Which pressure brings Ru (hcp) to the desired lattice parameter a

Using PBEsol in Quantum ESPRESSO, I searched for the pressure at which the lattice parameter a of Ru (hcp) equals 2.6767 Å, within a tolerance of 0.0006 Å. Please keep in mind that the runs are restricted to 0, 1.5, 3 and 4.5 GPa.

A first run at 0 GPa gave a value of 2.6887 Å.

With the result too high, I relied on the fact that pressure usually shortens the lattice parameters. That points towards 3 GPa, which gave 2.6808 Å.

A linear estimate from the last two runs places the target at about 4.6 GPa. I ran the nearest available setting, 4.5 GPa, and obtained 2.6770 Å.

With this result the target is met within the tolerance, after three runs.

Below is a table of all the runs mentioned, kept in their original order.

| pressure (GPa) | a (Å) |
|---|---|
| 0 | 2.6887 |
| 3 | 2.6808 |
| 4.5 | 2.6770 |